**A survey of crystals that contain cadmium for a chosen maximum zone-centre phonon frequency without LO shift**

The question here is which of 12 crystals that contain cadmium has a maximum zone-centre phonon frequency without LO shift of 159 cm⁻¹, within 6 cm⁻¹, with the maximum zone-centre phonon frequency without LO shift calculated for one candidate at a time at the PET-OMat-S+D3(BJ) level in UPET 0.3.1. The table below lists the mean nearest-neighbour distance of each candidate, taken from earlier calculations.

| candidate | structure | mean nearest-neighbour distance (Å) |
|---|---|---|
| Li2CdSnS4 | I-42m | 2.4050 |
| CaCdCl4 | C2/m | 2.6771 |
| Cd3Br4Cl2 | P-1 | 2.7219 |
| Cd6Te5Se | P31m | 2.7527 |
| CdSCl | P2_1/m | 2.5144 |
| K4CdAsP | R3m | 2.9322 |
| ZnCdCl4 | C2/m | 2.5126 |
| Cd2Sb2Te5 | P-3m1 | 3.0048 |
| ZnCd3SeS3 | R3m | 2.4363 |
| Zn3Cd3Te4S2 | Pm | 2.5460 |
| CdHgCl4 | C2/m | 2.6667 |
| Cd2PI | R3m | 2.6056 |

Since earlier results for crystals that contain cadmium show that those with a larger mean nearest-neighbour distance mostly have a lower maximum zone-centre phonon frequency without LO shift, the mean nearest-neighbour distance of each candidate offered a guide to where its maximum zone-centre phonon frequency without LO shift would lie.

The search starts with Cd6Te5Se, for which the calculation gives 178 cm⁻¹.

As the result exceeds the target, the search turns to a crystal with a larger mean nearest-neighbour distance, namely K4CdAsP (2.9322 Å), and obtains 328 cm⁻¹.

With K4CdAsP the search moves away from the target, which indicates that the mean nearest-neighbour distance alone does not decide the outcome. Because the last value is too high, Cd2Sb2Te5 is chosen next for its larger mean nearest-neighbour distance of 3.0048 Å, yielding 163 cm⁻¹.

This value matches the target of 159 cm⁻¹ within the tolerance, so this crystal is the one sought.